Target: mean nearest-neighbour distance of LuYCl6 (single layer) equal to 2.622 Å (tolerance 0.001 Å). Varied: biaxial strain in its plane. Method: PET-OMat-S, UPET 0.3.1. The permitted settings are 0, +0.75, +1.5 and +3 %. No other values can be requested.

Starting value: 2.609 Å at +0.75 %.

The current value is too low. Since stretching a crystal usually moves its atoms apart, the next setting is +3 %, which gives 2.622 Å. This value meets the target within the tolerance, and the search is finished after two runs.